The task is to find the pressure at which SnAs (rock salt) has a Young's modulus of 95.18 GPa, within 0.40 GPa. For this, calculations are made with PBEsol in VASP 6.6.1. Calculations can be run only at the following settings: 0, 1, 2, 3 and 4 GPa.

The search is started at 2 GPa, where 97.72 GPa is obtained. The result is too high, but with only one run it is not known which way the setting should be changed. A second run is therefore made at 3 GPa, and 99.85 GPa is obtained. By a linear estimate through the last two points, about 0.8 GPa would be needed. The run is therefore made at 1 GPa, the nearest available setting, and gives 95.38 GPa. This is within the tolerance, so the search is complete.